**Determination of the share of Ag replaced by Pd at which Ag5Hg4 (I4/mmm) attains a specified mean nearest-neighbour distance**

Calculations with MACE-MPA-0, carried out in MACE 0.3.16, were used to determine the share of Ag replaced by Pd at which the mean nearest-neighbour distance of Ag5Hg4 (I4/mmm) equals 2.967 Å within 0.008 Å. The search is restricted to the computed settings, namely 0, 20, 60, 80 and 100 %.

At 60 %, the initial calculation yields 2.861 Å. This is below the target. Since one run does not show which direction to take, a second run is made at 20 %, giving 2.885 Å. The last step moved in the right direction but not far enough. The next run, at 0 %, gives 2.964 Å. The search therefore ends, having required three runs in total.